The question addressed here is at which biaxial strain in the (001) plane the c-axis product of resistivity and mean free path of LiAl (Fd-3m) reaches 36.815 ×10⁻¹⁶ Ω m², within 1.000 ×10⁻¹⁶ Ω m², and calculations with the unnamed code at the r2SCAN level are used to answer it. Only the settings -2, -1, +1 and +2 % are accessible to the calculations, which restricts the comparison to these points.

The first run, at -2 %, gives 33.538 ×10⁻¹⁶ Ω m².

A value that is too low at the very end of the range leaves only the settings on one side to be tried, and the search accordingly moved to -1 %, where the result was 36.663 ×10⁻¹⁶ Ω m².

This lies within the tolerance, and the search ended there.